## How to screen crystals of space group P-3m1 that contain zinc for a target shear modulus

Using PBEsol in VASP, we will calculate the shear modulus of 13 crystals of space group P-3m1 that contain zinc one by one until we find one at 24.88 GPa, allowing a deviation of 2.00 GPa. From earlier calculations we already know the formation energy of each candidate. The table lists them.

```
candidate   formation energy (eV/atom)
MgZn2Te3                       −0.3518
MgZn2O3                        −1.8637
Mg3ZnGe2O8                     −2.1607
Y3Zn2Tl                        −0.3846
Mg4ZnCdO6                      −2.2666
MgZn2S3                        −0.8476
MgZn2Se3                       −0.6751
ZnNiSn2                        −0.1930
Y3Mg2Zn                        −0.1586
MgZnCdO3                       −1.7252
Mg3ZnSi2O8                     −2.6377
Zn2Cu3Pd                       −0.1619
Zn3TeSe2                       −0.3204
```

What do earlier results for crystals of space group P-3m1 that contain zinc tell us? Mostly, a higher formation energy goes together with a lower shear modulus, and we will let this guide the choice. To start, we calculate MgZn2S3 and obtain 51.48 GPa. Because the result is too high, we choose Y3Mg2Zn, whose formation energy of −0.1586 eV/atom is higher. Its result is 25.27 GPa. This crystal matches the target, which ends the search after two runs.